The goal is to find, among 11 crystals that contain gallium, one with a band gap of 0.668 eV ± 0.060 eV. Each candidate is calculated with PBEsol in GPAW. Before these calculations, all structures had been relaxed with PBE.

The mean atomic mass of each candidate is already known:

| candidate | structure | mean atomic mass (u) |
|---|---|---|
| Ga3As3N8 | Pm | 39 |
| ScGa3O6 | Cm | 35 |
| Al5GaAs6 | P3m1 | 55 |
| Ga3Sb2P | I-4m2 | 81 |
| Al2GaInS6 | Cm | 43 |
| Be2GaN2Cl | P-6m2 | 25 |
| Zn4GaInOs2 | R-3m | 103 |
| AlGa2P3 | P3m1 | 43 |
| Ga3Sb2As | Imm2 | 88 |
| Al2GaSb3 | P3m1 | 81 |
| GaNi2Bi | Pmn2_1 | 99 |

Previous results for crystals that contain gallium show mean atomic mass and band gap moving in opposite directions in most cases, with a higher mean atomic mass usually paired with a smaller band gap. This guides the selection.

Starting with Ga3As3N8, we obtain a band gap of 0.000 eV. Since the value is too low, we choose Be2GaN2Cl, whose mean atomic mass is lower at 25 u. The result is 0.708 eV. This crystal meets the target of 0.668 eV within tolerance, so the search stops.